A screen of films with (100) faces by electron affinity

This page records a search among 9 films with (100) faces for an electron affinity of 2.61 eV (tolerance 0.06 eV). Each candidate was calculated individually with HSE06@PBE as implemented in GPAW 26.7.0. Structural relaxation was carried out beforehand with PBEsol, and the resulting structures were used without further change.

The band gap of each candidate is known from earlier calculations and is listed in the table below.

```
candidate	crystal structure	film	band gap (eV)
MgF2(100)	rutile	11.6 Å	8.759
Nb2O5(100)	C2/m	19.3 Å	3.267
SiGeN2O(100)	P2_1	9.6 Å	4.406
Al3BiAs2(100)	I-4m2	10.4 Å	0.650
ZrO2(100)	P4_2/nmc	7.2 Å	5.386
LaBiSe2O(100)	P4/nmm	8.2 Å	1.519
GeO2(100)	rutile	8.9 Å	3.943
NaBiS2(100)	Fdd2	9.9 Å	1.394
Si3GeC2(100)	C2	5.0 Å	0.571
```

In earlier results for films with (100) faces, crystals with a larger band gap have mostly shown a smaller electron affinity. This observation is used to choose among the candidates.

1. Starting with NaBiS2(100), the result is 3.76 eV.
2. To lower the result, a candidate with a larger band gap is needed. GeO2(100), at 3.943 eV, gives 5.88 eV.
3. With GeO2(100), the result departed from the target despite the rule of thumb. Other factors besides the band gap evidently play a part, and the search goes on. As the result exceeds the target, the search moves to a larger band gap. The next candidate, MgF2(100) (8.759 eV), yields 2.60 eV.

This crystal meets the target within the tolerance and is the one sought.